For NbRu2WO8 (P2/m), we want the biaxial strain in the (100) plane that gives a volume per atom of 11.240 Å³ within 0.007 Å³. Calculations with PBE in VASP 6.6.1 settle this. Keep in mind that runs can be done only at -0.8, 0, +0.8 and +1.6 %.

We start at 0 % and obtain 11.295 Å³.

Because stretching a crystal usually gives it more volume, a value that is too high calls for -0.8 % next. This run gives 11.240 Å³. That is close enough to the target of 11.240 Å³, and the search stops.